### Searching sheets that contain selenium for a wanted electron affinity

In this part we want to find which of 8 sheets that contain selenium has an electron affinity of 3.9 eV, within 0.1 eV. The electron affinity is calculated for one candidate at a time with r2SCAN+rVV10 in the unnamed code. All crystal structures come from an earlier relaxation with PBE+D3(BJ). Here are the band gaps of all the candidates, as found in earlier calculations.

| candidate | form | band gap (eV) |
|---|---|---|
| Ga3Te2Se | 2 layers | 1.613 |
| InSe | 2 layers | 1.421 |
| Hf4Se3S5 | 3 layers | 1.020 |
| Ga3SeS2 | 3 layers | 1.972 |
| Zr3HfSe8 | 3 layers | 0.533 |
| BiSbTe2Se | single layer | 1.120 |
| Re3Se4Cl | 2 layers | 1.257 |
| Sb2Se3 | 2 layers | 0.937 |

Our choice was guided by earlier results for sheets that contain selenium, where those with a larger band gap mostly have a smaller electron affinity.

The first candidate is InSe, and its electron affinity comes out as 4.5 eV. Since this is too high, the next candidate should have a larger band gap. We chose Ga3SeS2 (1.972 eV) and got 3.9 eV. Since this is within the tolerance of the target, we can stop here.